To find which of 9 crystals of space group P4/mmm that contain chlorine comes within 0.9 GPa of an elastic constant C13 of 52.0 GPa, I ran MACE-MPA-0+D3(BJ) in MACE for one candidate at a time.

Earlier calculations already give the formation energy of every candidate. They are listed below.

```
candidate	formation energy (eV/atom)
Cs2BaPbCl6	-2.0883
NaAgCl2	-1.3059
CsRbPb2Cl6	-1.6919
LiAgCl2	-1.2558
CsSnBr2Cl	-1.5720
CuAgCl2	-0.3906
CsBaBr2Cl	-2.3211
SrCaPCl	-1.7376
CsPbBr2Cl	-1.6117
```

For crystals of space group P4/mmm that contain chlorine, earlier results show a higher elastic constant C13 mostly in those with a higher formation energy. The search follows this. First candidate: Cs2BaPbCl6, giving 6.2 GPa. Since the value is too low, the next choice is CuAgCl2, whose formation energy is higher at -0.3906 eV/atom. The result is 51.8 GPa. This is the crystal in question. The search is finished after two runs.